Here is how I found the pressure at which AlBN2 (P3m1) has a minimum direct gap of 1.291 eV, to within 0.007 eV. All runs were done with rev-vdW-DF2 in Quantum ESPRESSO 7.5. Bear in mind that the calculations can be set up at 0, 2, 4, 6 and 8 GPa and at no other settings.

My starting point was 0 GPa, and the result there was 1.153 eV.

Because the run at the end of the range already gave too low a value, the remaining candidates all lay on one side of it. Of those, 4 GPa was next, and it gave 1.228 eV.

A straight line through the last two runs reaches the target at about 7.4 GPa, and the nearest setting available is 8 GPa, which gave 1.290 eV.

Since this lies within the tolerance, the search was complete after three runs.